Calculations with PBEsol in FLEUR tell us at which biaxial strain in the (10-10) plane the net spin moment per atom of CoRh (WC type) equals 1.176 μB within 0.007 μB. Only the settings -2.4, -1.2, 0, +1.2 and +2.4 % are available for a run, and the search stays within them.

Starting at 0 %, we find 1.144 μB. We need a second point, because the value is too low and one run does not show the way. At -2.4 % we get 1.058 μB. A linear estimate from the last two runs puts the target near +0.9 %. We run the nearest available setting, +1.2 %, and obtain 1.174 μB. With this value inside the tolerance, no further run is needed.

The next table sums up the runs in the order in which the text describes them.

| strain (%) | net moment per atom (μB) |
|---|---|
| 0 | 1.144 |
| -2.4 | 1.058 |
| 1.2 | 1.174 |